Locating the biaxial strain in the (001) plane at which La4ZnHgSe8 (I-4) attains a prescribed density

We ask what biaxial strain in the (001) plane brings the density of La4ZnHgSe8 (I-4) to 5.37 g/cm³, allowing a deviation of 0.01 g/cm³. The answer is sought through calculations with PET-OMat-S in UPET 0.3.1. The calculations, however, can be carried out only at the settings -2, -1, 0, +1 and +2 %, and the answer must therefore be sought among these values.

The first run, at 0 %, gives 5.32 g/cm³. It is known that stretching a crystal usually lowers its density. With the current value too low, this fixes the side on which the search must continue, and the run with -2 % returned 5.43 g/cm³.

Drawing a straight line through the last two points, one expects the target near -0.9 %. The run at -1 %, the nearest setting to this, yields 5.37 g/cm³. This meets the target 5.37 g/cm³ within the tolerance, which concludes the search after three runs.